**Finding the strain along [111] under uniaxial stress that sets the transverse strain of W (Pm-3n)**

For W (Pm-3n), the strain along [111] under uniaxial stress is adjusted until the transverse strain comes to -0.36 %, within 0.07 %. The transverse strain is calculated with r2SCAN in VASP 6.6.1. Runs are available only at -2, -1, +1 and +2 %.

Starting at -2 %, the calculation gives 0.72 %. So far the result is too high. Because a crystal that is stretched in one direction usually shrinks across it, the search moved to -1 %. That run gave 0.35 %. The last two runs, joined by a straight line, point to about +0.9 %. The next run is at +1 %, the nearest setting. It gives -0.34 %. No further runs are needed. The tolerance is met.